At which strain along [110] under uniaxial stress does the band gap of MgO (rock salt) reach 6.076 eV, give or take 0.020 eV? Calculations with HSE06 in VASP can answer that. The atomic positions and cell shapes come from an earlier relaxation with PBE. The possible settings are -1.5, -0.75, 0, +0.75 and +1.5 %. Runs at other values are not an option.

At +1.5 %, the first calculation comes out at 6.034 eV. The opening run sat at one end of the range of settings, and its value was too low. With only one direction left to explore, we move to +0.75 %, which produces 6.119 eV. Neither +0.75 % nor +1.5 % works. These neighbouring settings give results on either side of the target of 6.076 eV, but both fall outside the tolerance. The best we can do is +1.5 %, which gives 6.034 eV, while a straight line between the two results crosses the target at about +1.13 %.